**A screen of crystals that contain scandium for a given band gap**

The question here is which of the 13 crystals that contain scandium comes to a band gap of 2.9 eV, to within 0.2 eV. Calculations are done one candidate at a time, with PBEsol in GPAW 26.7.0.

Previous calculations supply the mean nearest-neighbour distance of each candidate, shown in the table that follows.

| candidate | structure | mean nearest-neighbour distance (Å) |
|---|---|---|
| Sc2GeTe4 | Cmme | 2.88 |
| YScAl2O6 | Imm2 | 1.94 |
| ScMn2Sb2 | P-3m1 | 2.65 |
| ScInCu2S4 | I-4 | 2.33 |
| LuY2ScO6 | P-6m2 | 2.13 |
| ScRe2SiC | Cmcm | 2.16 |
| LaScO3 | cubic perovskite | 2.18 |
| Cs2NaScI6 | Fm-3m | 3.14 |
| Sc2BeP2S | P-6m2 | 2.30 |
| ScNbI2N2 | P-6m2 | 2.27 |
| KSc2CuO4 | C2/m | 1.99 |
| ScAlGa2O6 | R3 | 1.94 |
| ScFeGe | P-62m | 2.54 |

Earlier results for crystals that contain scandium show that those with a larger mean nearest-neighbour distance mostly have a smaller band gap, and this guided the choice of candidates.

Starting with ScFeGe, the calculated band gap is 0.0 eV.

Too low. Moving to a smaller mean nearest-neighbour distance, the search takes YScAl2O6, at 1.94 Å, which returns 3.8 eV.

Draw a straight line through the last two results. It reaches the target near a mean nearest-neighbour distance of 2.08 Å. The closest remaining candidate is LuY2ScO6 (2.13 Å), and it gives 3.0 eV.

The result for LuY2ScO6, 3.0 eV, satisfies the target, and the search ends after three runs.